Among 12 crystals that contain bismuth, we look for a band gap of 1.45 eV, within 0.06 eV. Calculations with PBE in ABINIT 10.8.3 test the candidates one after another.

We start from earlier calculations. They give the following volume per atom for the candidates.

| candidate | structure | volume per atom (Å³) |
|---|---|---|
| HgSiBiN | P3m1 | 23.71 |
| ZnHgBiCl | P3m1 | 34.05 |
| CsLi6BiO6 | R-3m | 11.59 |
| KBiO3 | R-3 | 18.02 |
| YBiO4 | I4_1/amd | 16.02 |
| AgBiSe2 | R-3m | 25.26 |
| TaBi2SbO8 | Immm | 14.66 |
| KLi6BiO6 | R-3m | 11.08 |
| Cs5Sr2Bi3 | I4/mmm | 53.26 |
| PbBi | P4/mmm | 32.31 |
| ZnHgBiBr | P3m1 | 35.45 |
| Li2BiAsO6 | R3 | 11.57 |

Among crystals that contain bismuth, a larger volume per atom mostly goes with a smaller band gap. Earlier results show this. We use it to pick the next candidate. For TaBi2SbO8, the first candidate, the calculation gives 0.34 eV. Below target, so the search turns to a smaller volume per atom. KLi6BiO6 has 11.08 Å³ and gives 1.45 eV. That is close enough to 1.45 eV. The search ends after two runs.